### Tuning the in-plane stress of Al4GaN5 (R3m) by biaxial strain in the (0001) plane

Calculations with PBEsol in VASP 6.6.1 were used to determine at which biaxial strain in the (0001) plane the in-plane stress of Al4GaN5 (R3m) came to 6.8 GPa, within 0.8 GPa. Runs could be performed only at -1.6, -0.8, +0.8 and +1.6 %.

The search began at -0.8 %, which gave -4.0 GPa. At this stage the result was too low. It is known that more stretching needs more tensile stress, so the search moved to +1.6 %. There the value was 7.3 GPa. That value was close enough to 6.8 GPa, and no further runs were made. In total the search took two runs.